Finding the right effective hole mass among crystals that contain iodine

Here we search 8 crystals that contain iodine for an effective hole mass of 2.351 mₑ. The tolerance is 0.060 mₑ. We calculate one candidate after the other with r2SCAN in VASP. The geometry of each crystal was relaxed earlier, using rev-vdW-DF2. First, the band gap of every candidate. Earlier calculations give these values:

| candidate | structure | band gap (eV) |
|---|---|---|
| MgPbI4 | R-3m | 1.795 |
| NiI2 | R-3m | 0.902 |
| HgSbI2N | Amm2 | 1.535 |
| HgAsI2N | Amm2 | 1.360 |
| Ge3SnI8 | P3m1 | 1.856 |
| Ba3SnI8 | P3m1 | 1.857 |
| Cd2PI | P3m1 | 0.427 |
| Ca3SnI8 | P3m1 | 2.406 |

Earlier results give us a rule of thumb for crystals that contain iodine. When the band gap is larger, the effective hole mass is mostly larger too. This guides which candidate we try. First candidate: MgPbI4. Its effective hole mass is 0.954 mₑ. We are below the target. So we look for a larger band gap. Ca3SnI8, at 2.406 eV, gives 2.321 mₑ. That is close enough to 2.351 mₑ. This crystal is the one we wanted.